Here I look among 10 crystals that contain oxygen for one with a net spin moment per atom of 0.12 μB within 0.03 μB, calculating each candidate in turn with RPBE in GPAW. I took the crystal structures from earlier relaxations with PBEsol. Here is the density of states near the Fermi level of each candidate as known from earlier calculations.

```
candidate                  DOS within 0.2 eV of the Fermi level (states/eV per atom)
ScTiSb2O6 (Pmm2)                                                                0.25
MnCoO3 (R-3)                                                                    0.62
RuSnPb2O6 (I4/m)                                                                0.45
HfRuPb2O6 (I4/m)                                                                0.29
ZrRuPb2O6 (I4/m)                                                                0.28
Ti2MnFeO6 (R3)                                                                  0.39
TiRuPb2O6 (I4/m)                                                                0.29
La2VAlO6 (P4/mmm)                                                               0.22
LaFeO3 (cubic perovskite)                                                       0.48
NbRuPb2O6 (I4/m)                                                                0.33
```

I choose using a trend from earlier results for crystals that contain oxygen: where the density of states near the Fermi level is higher, the net spin moment per atom is mostly larger as well.

I begin with RuSnPb2O6 and get a net spin moment per atom of 0.20 μB.

To bring the value down I need a lower density of states near the Fermi level, so I calculate NbRuPb2O6 (0.33 states/eV per atom) and find 0.10 μB.

With this I have found the crystal for the target of 0.12 μB after two runs.